At which pressure does HfAu2 (I4/mmm) reach a density of 17.8 g/cm³, within 0.1 g/cm³? Runs with SevenNet-l3i5 in SevenNet 0.13.0 answer this. We can compute at 0, 3, 6 and 9 GPa, and at no setting in between.

First run at 3 GPa gives 17.2 g/cm³. As pressure raises the density, a value that is too low calls for a step toward 9 GPa. That run gives 17.8 g/cm³. Close enough to the target of 17.8 g/cm³. Search finished.